The task is to find, among 13 films that contain oxygen, one with an ionisation energy of 2.53 eV ± 0.10 eV. The candidates are calculated one after another with PBE in the unnamed plane-wave code. The table below gives the mean nearest-neighbour distance of every candidate, taken from earlier calculations.

| candidate | crystal structure | film | mean nearest-neighbour distance (Å) |
|---|---|---|---|
| Zn2CdO3(100) | Cmc2_1 | 15.4 Å | 2.00 |
| MgCd2O3(11-20) | P3m1 | 8.7 Å | 2.05 |
| Sr2TiSnO6(100) | I4/m | 11.3 Å | 2.06 |
| SiO2(110) | C222_1 | 4.4 Å | 1.64 |
| Al2O3(001) | C2/m | 16.5 Å | 1.78 |
| Y2ScAlO6(11-20) | P-6m2 | 5.3 Å | 1.97 |
| InGaZnO4(11-20) | R3m | 6.7 Å | 1.96 |
| GdScO3(100) | Pnma | 5.8 Å | 2.05 |
| CaO(110) | rock salt | 10.2 Å | 2.29 |
| In2MoO6(001) | P4_2/mnm | 19.3 Å | 1.98 |
| Rb2SnO2(100) | P2_12_12_1 | 8.8 Å | 2.34 |
| LuGaO3(11-20) | R3c | 10.8 Å | 1.95 |
| SrCu2O3(100) | Pmmn | 4.0 Å | 1.95 |

For films that contain oxygen, earlier results suggest that a larger mean nearest-neighbour distance usually comes with a lower ionisation energy, so the choice follows that trend. For SrCu2O3(100), chosen first, the result is 4.49 eV. Since the value exceeds the target, we turn to a crystal with a larger mean nearest-neighbour distance, CaO(110) (2.29 Å). Its result is 3.66 eV. A candidate with a larger mean nearest-neighbour distance should bring the value down. The next one is Rb2SnO2(100), whose mean nearest-neighbour distance is 2.34 Å, and it gives 2.59 eV. Since this value is within the tolerance of the target, the crystal is the one sought, found after three runs.